## Search over biaxial strain in the (110) plane for a target density in CaHg (CsCl type)

Goal: a density of 7.549 g/cm³ (within 0.010 g/cm³) for CaHg (CsCl type), reached by changing the biaxial strain in the (110) plane. Calculations were done with r2SCAN in the unnamed plane-wave code. Runs were only possible at 0, +1, +2 and +3 %.

A first run was made at +2 % and gave 7.348 g/cm³.
Because stretching a crystal usually lowers its density and the last result was too low, the next setting followed directly: 0 %. Its run gave 7.551 g/cm³.
It lay within the tolerance, and the search stopped there.
Between the runs, interpolation placed exactly 7.549 g/cm³ at about +0.02 %.